# A target minimum direct gap among crystals that contain oxygen

Here we search among 11 crystals that contain oxygen for one with a minimum direct gap of 1.94 eV, within 0.20 eV. Each candidate is calculated in turn with PBE+D3 in GPAW. We took the crystal structures as relaxed beforehand with PBEsol.

The table below lists the known mean atomic mass of each candidate.

<table>
<tr><th>candidate</th><th>mean atomic mass (u)</th></tr>
<tr><td>BeO (P4_2/mnm)</td><td>13</td></tr>
<tr><td>CdSnO3 (R-3)</td><td>56</td></tr>
<tr><td>Cu8SeSO2 (F-43m)</td><td>54</td></tr>
<tr><td>AlGa2InO6 (R3)</td><td>38</td></tr>
<tr><td>SnO2 (P3_121)</td><td>50</td></tr>
<tr><td>Cd2H2BrClO2 (P3m1)</td><td>47</td></tr>
<tr><td>BiAsO4 (I4_1/a)</td><td>58</td></tr>
<tr><td>CdSnO3 (R32)</td><td>56</td></tr>
<tr><td>MgZn4Cd3O8 (Pm)</td><td>47</td></tr>
<tr><td>Si2N2O (Cmc2_1)</td><td>20</td></tr>
<tr><td>SiO2 (P2_13)</td><td>20</td></tr>
</table>

Among crystals that contain oxygen, a higher mean atomic mass has mostly gone together with a smaller minimum direct gap in earlier results. This helps us decide which candidate to try.

We start with CdSnO3 (R-3), which gives 1.27 eV. The value is too low. SnO2 has a lower mean atomic mass, namely 50 u, so it comes next, giving 1.83 eV. With this result inside the tolerance, the search has found its crystal after two runs.